At which strain along [001] under uniaxial stress does the uniaxial stress of Ti4Si3Ge (Fmmm) reach 0.8 GPa, within 0.1 GPa? Calculations with MACE-MPA-0 in MACE 0.3.16 answer this. Calculations are available only at -2.4, -1.2, +1.2 and +2.4 %.

A first run at -1.2 % yields -0.6 GPa. The value so far is too low. Since more stretching needs more tensile stress, the next setting is +1.2 %, which gives 0.8 GPa. The result is within the tolerance, and no further run is needed.